### Picking a candidate from crystals that contain palladium with a given density

We have 10 crystals that contain palladium and want the one whose density is 12.8 g/cm³, give or take 0.2 g/cm³. Each candidate is calculated separately with PET-OMat-S in UPET 0.3.1. The mean atomic mass of each candidate, known in advance, is listed here.

```
candidate,mean atomic mass (u)
PdS (NiAs type),69.24
Li2PdO2 (Immm),30.46
PdRuSiGe (P2_1),77.05
Co2Ni2PdPt3 (Amm2),115.86
MnCo2Ni4Pd (Pmm2),64.25
AuPd2Ge (Heusler),120.61
Co6NiPd (Pmm2),64.84
Co2Pd3Pt2Si (Pm),106.92
Ni3PdSiGe (Pmma),63.87
LaPd2P2 (I4/mmm),82.74
```

What helps in picking candidates is that, for crystals that contain palladium, earlier results mostly pair a higher mean atomic mass with a higher density.

Starting with PdS, the result is 7.0 g/cm³. The result is below the target, so I moved to a crystal with a higher mean atomic mass, namely Co2Ni2PdPt3 (115.86 u). That gives 14.4 g/cm³. A straight line through the last two results puts the target at a mean atomic mass of about 105.78 u. Of the remaining candidates, Co2Pd3Pt2Si comes nearest (106.92 u), and it gives 12.7 g/cm³. So this crystal is the one, found after three runs.